Using PET-MAD-S 1.6 in UPET 0.3.1, we search for the pressure that gives Zr2N2O (I4/mmm) a mean nearest-neighbour distance of 2.044 Å, within a tolerance of 0.001 Å. Only the settings 0, 1.5, 3 and 4.5 GPa can actually be computed here.

We start at 1.5 GPa and get 2.038 Å. We are too low at the moment. Recall that pressure usually brings the atoms closer together. Following that, we try 0 GPa next, which gives 2.044 Å. This is within the tolerance, and no further runs are needed.